The aim is a volume per atom of 19.71 Å³ for GaP (zinc blende), within 0.05 Å³, and the biaxial strain in the plane normal to [111] needed for it is determined by calculation (LDA, the unnamed code). Calculations can be carried out only at the following settings: -2.08, -1.67, -1.25, -0.83, -0.42, 0, +0.42, +0.83, +1.25, +1.67, +2.08 and +2.5 %.

A first run was made at 0 %, giving 19.59 Å³. The value obtained so far is too low. Since stretching a crystal usually gives it more volume, the next run is made with +0.83 %, which gives 19.84 Å³. According to a straight line through the last two points, the target lies at about +0.40 %. A run at the nearest setting, +0.42 %, yielded 19.72 Å³. This agrees with the target of 19.71 Å³ within the tolerance. The search is therefore completed, after three runs.